The aim is to find, among 13 crystals that contain germanium, a crystal with a density of 5.10 g/cm³ within 0.20 g/cm³. Candidates are calculated one after another with PET-MAD-S 1.6 in UPET. The candidates and their known values of the mean atomic mass are given below.

```json
[
  {"candidate": "Si2Ge4SnPb (Pm)", "mean atomic mass (u)": 84.07},
  {"candidate": "GePb2C (Cm)", "mean atomic mass (u)": 124.76},
  {"candidate": "Hf2TiGeO8 (P2)", "mean atomic mass (u)": 50.46},
  {"candidate": "Si3GeC2 (Cm)", "mean atomic mass (u)": 30.15},
  {"candidate": "Si12Ge3C (R3)", "mean atomic mass (u)": 35.43},
  {"candidate": "NiPdGe (P4/nmm)", "mean atomic mass (u)": 79.25},
  {"candidate": "Si4GeSnAs8 (Pm)", "mean atomic mass (u)": 64.50},
  {"candidate": "Cd2GeSnAs4 (I-4)", "mean atomic mass (u)": 89.48},
  {"candidate": "MgGeSbAs (I2_12_12_1)", "mean atomic mass (u)": 73.40},
  {"candidate": "TaSi2Ge2C (P3m1)", "mean atomic mass (u)": 65.73},
  {"candidate": "ZnGeSn2P4 (I-4)", "mean atomic mass (u)": 62.42},
  {"candidate": "Si2GeSnC2 (Imm2)", "mean atomic mass (u)": 45.26},
  {"candidate": "NiPdGe2 (Pmc2_1)", "mean atomic mass (u)": 77.59}
]
```

The choice here is guided by earlier results for crystals that contain germanium: a higher mean atomic mass mostly comes with a higher density.

1. The search begins with TaSi2Ge2C. Its density is 5.97 g/cm³.
2. This is too high, so a crystal with a lower mean atomic mass is tried next: Hf2TiGeO8, whose mean atomic mass is 50.46 u. It gives 6.75 g/cm³.
3. Against expectation, Hf2TiGeO8 gives a value further from the target, so the mean atomic mass is only part of the picture. The search continues. Since the value is too high, we turn to Si3GeC2, with a lower mean atomic mass of 30.15 u. The result is 3.83 g/cm³.
4. Next comes Si12Ge3C, whose mean atomic mass of 35.43 u is closest to the linear estimate of 38.98 u. Its result is 3.37 g/cm³.
5. For Si12Ge3C, the result moved away from the target. This shows that the mean atomic mass is not the whole story. The search goes on from here. Since the value is too low, we turn to Si2GeSnC2, with a higher mean atomic mass of 45.26 u. The result is 5.04 g/cm³.

The result is close enough to 5.10 g/cm³, so this crystal is the one the search was looking for.